# Al2GaN3 (P3m1): matching a target minimum direct gap by varying the biaxial strain in the (11-20) plane

The question was at which biaxial strain in the (11-20) plane the minimum direct gap of Al2GaN3 (P3m1) reached 3.031 eV, within 0.020 eV. We answered it with PBE calculations in CP2K. The geometries came from an earlier relaxation with PBEsol. We could run the calculations at -1, 0, +1 and +2 % and at no other settings.

We started at 0 %. The result was 2.975 eV.

The result fell short. We needed a second point, so we ran at +1 %. The value was 2.791 eV.

The result moved away from the target. A run at -1 %, on the other side, gave 3.045 eV.

That fell within the tolerance. No further run was needed.